Finding the share of In replaced by Al that gives Ga2In6Te3Se5 (Pm) a chosen Young's modulus

The question is which share of In replaced by Al gives Ga2In6Te3Se5 (Pm) a Young's modulus of 36.1 GPa, with a tolerance of 0.4 GPa. Runs with MACE-MPA-0+D3(BJ) in MACE 0.3.16 settle it. Our calculations admit no settings other than 16.7, 66.7, 83.3 and 100 %.

The search opens with a run at 83.3 %. It yields 41.0 GPa. We are above the target but cannot yet tell which way to move, so we calculate at 100 % as well. This gives 44.0 GPa.

A straight line through the two latest runs meets the target near 56 %. The closest setting on offer is 66.7 %. It returns 37.2 GPa. The previous step moves toward the target but stops short of it. A run further on, at 16.7 %, returns 35.9 GPa. The result is close enough to the target of 36.1 GPa, so no further run is needed.

The runs discussed so far are summarised in the following table, in chronological order.

```
share replaced (%)  Young's modulus (GPa)
83.3                                 41.0
100                                  44.0
66.7                                 37.2
16.7                                 35.9
```